Among 12 crystals that contain cobalt, we look for a shear modulus of 75 GPa. A deviation of up to 2 GPa is accepted. Candidates are calculated one by one with MACE-MPA-0, using MACE. Here is the volume per atom for each candidate, taken from earlier calculations.

| candidate | structure | volume per atom (Å³) |
|---|---|---|
| InCo4Bi | P-6m2 | 14.55 |
| Co2NiPtB4 | Pm | 8.66 |
| FeCoPd2 | Cm | 13.80 |
| V3Co2RuSi3 | Imm2 | 14.40 |
| TiTa3Co8 | P-4m2 | 12.67 |
| MnFeCoPd | P4mm | 13.19 |
| Co7Cu | P4/mmm | 11.04 |
| MgCoO2 | Ama2 | 12.72 |
| Co2Pd2Si3Ge | Pm | 13.54 |
| TiTa2Co8W | P3m1 | 12.50 |
| MnFeCo | Fmm2 | 11.19 |
| Al2CoMo | P4/mmm | 13.29 |

Earlier results for crystals that contain cobalt give a useful rule. A larger volume per atom mostly comes with a lower shear modulus. So the volume per atom guides the choice.

The first candidate is Al2CoMo. Its shear modulus comes out at 68 GPa. Below the target. Next candidate: TiTa3Co8, with a smaller volume per atom of 12.67 Å³. Result: 75 GPa. The result is within the tolerance of the target. We have found the crystal.